# Finding the biaxial strain in the (001) plane that gives ZrSi2O6 (C222) a target mean nearest-neighbour distance

At which biaxial strain in the (001) plane does the mean nearest-neighbour distance of ZrSi2O6 (C222) come to 1.643 Å, within 0.001 Å? Calculations with rigid-ion Morse in LAMMPS answer the question. A run is possible at -2.4, -1.2, 0, +1.2 and +2.4 %, and at no setting in between or beyond.

A first run at +2.4 % returns 1.651 Å. The value so far is too high. Since stretching a crystal usually moves its atoms apart, the search moves to +1.2 %, which gives 1.649 Å. A linear estimate from the last two runs puts the target near -2.4 %. We run at -2.4 %, the closest setting available, and obtain 1.643 Å. The target, 1.643 Å, is reached within the tolerance, and the search stops.